**Which biaxial strain in the (001) plane gives Al4AsP3 (Cm) the mean nearest-neighbour distance we want**

I ran MACE-MPA-0 in MACE to find the biaxial strain in the (001) plane at which Al4AsP3 (Cm) reaches a mean nearest-neighbour distance of 2.408 Å. The tolerance was 0.001 Å. The settings available to me are 0, +1.2, +2.4 and +3.6 %, and nothing in between.

The first run, at 0 %, gives 2.384 Å.
Right now the value is too low. Since stretching a crystal usually moves its atoms apart, I moved to +1.2 %. The value there is 2.394 Å.
The linear estimate from the last two runs is about +2.9 %. I used +2.4 %, the closest setting, and got 2.402 Å.
From the last two runs, a linear estimate gives about +3.3 %. The closest available choice is +3.6 %. The result there is 2.408 Å.
That is close enough to the target of 2.408 Å, and I stopped there.

For reference, this is the full list of runs in order.

| strain (%) | mean nearest-neighbour distance (Å) |
|---|---|
| 0 | 2.384 |
| 1.2 | 2.394 |
| 2.4 | 2.402 |
| 3.6 | 2.408 |